Searching among crystals that contain gallium for a chosen band gap

The search covers 13 crystals that contain gallium, with the goal of a band gap of 0.25 eV within 0.05 eV. One candidate at a time is calculated with PBEsol, run in Quantum ESPRESSO. The crystal structures used here had been relaxed beforehand with LDA. For all candidates, the mean atomic mass is known in advance, as shown below.

| candidate | mean atomic mass (u) |
|---|---|
| Sc3Ga3In2 (P-6m2) | 71.7 |
| Y3GaN4 (R-3m) | 49.1 |
| Ga3AsP2 (I-4m2) | 57.7 |
| AlGaIn2Sb4 (Pmm2) | 101.7 |
| AlGaSbAs (R3m) | 73.3 |
| GaCuSe2 (P4/mmm) | 72.8 |
| Ga2NiRu (P4/mmm) | 74.8 |
| AlGaIn2Sb2As2 (Pmm2) | 90.0 |
| Al3GaAsP3 (R3m) | 39.8 |
| GaSb (zinc blende) | 95.7 |
| GaAlN2 (P3m1) | 31.2 |
| GaCuSe2 (I-42d) | 72.8 |
| GaIn3Sb4 (P-43m) | 112.7 |

Earlier results for crystals that contain gallium show that those with a higher mean atomic mass mostly have a smaller band gap. This trend guides the choice of the next candidate.

The first candidate is Y3GaN4, and its band gap comes out as 0.57 eV. Since the last result is too high, Ga3AsP2 is chosen next for its higher mean atomic mass of 57.7 u. The calculation gives 1.30 eV. The result for Ga3AsP2 moved away from the target, contrary to the rule of thumb, so the mean atomic mass is evidently not all that counts. The search continues. As the result exceeds the target, we turn to a crystal with a higher mean atomic mass, namely GaSb (95.7 u), which yields 0.20 eV. The result falls within the tolerance, so this crystal is the one sought, found after three runs.